Which of 11 crystals that contain selenium has a Debye temperature of 165.13 K, within 10.00 K? The Debye temperature is calculated for one candidate at a time with PBEsol in the unnamed code.

Previous calculations supply the following values of volume per atom:

```
candidate	structure	volume per atom (Å³)
MnInAsSe	R3m	26.336
MgPb3Te2Se2	R3m	28.875
MgBe3SeS3	R3m	16.694
NaBiSe2	R-3m	26.375
Ca2MgSe3	Cc	31.369
Ru2TeSe3	P2_1	18.378
ZnAlGaSe4	I-4	23.546
ZnInCuSe3	Cm	23.496
ScAlCu2SeS3	P1	19.701
RbLaSeO	Pmm2	31.170
AlGaCu2SeS3	P1	18.906
```

Earlier results for crystals that contain selenium show that those with a larger volume per atom mostly have a lower Debye temperature. This guides the choice among the candidates. Starting with MnInAsSe, we obtain a Debye temperature of 214.42 K. This is too high, so a crystal with a larger volume per atom is next: MgPb3Te2Se2, with 28.875 Å³. It gives 197.54 K. The result is above the target. We turn to RbLaSeO, whose volume per atom is larger at 31.170 Å³, and obtain 170.55 K. The search stops here, since this crystal meets the requirement. It took three runs.